Dependence of the mean nearest-neighbour distance of SiGe (wurtzite) on share of Si replaced by Sn

The aim was to find the share of Si replaced by Sn for which the mean nearest-neighbour distance of SiGe (wurtzite) equals 2.6404 Å within 0.0100 Å. All runs used PET-OMAD-S in UPET. Calculations are available only at the following settings: 0, 33.3, 50, 83.3 and 100 %.

The search started at 50 % with a result of 2.4549 Å.
This is too low, and since the direction of change is not yet known, a second run was made at 0 %. It gives 2.3925 Å.
Since the last step increased the deviation, we turned to the other side, at 100 %, which gives 2.6423 Å.
This lies within the tolerance of the target value, and the search therefore stops here.

The calculations described above are listed in the following table in the order in which they were performed.

| share replaced (%) | mean nearest-neighbour distance (Å) |
|---|---|
| 50 | 2.4549 |
| 0 | 2.3925 |
| 100 | 2.6423 |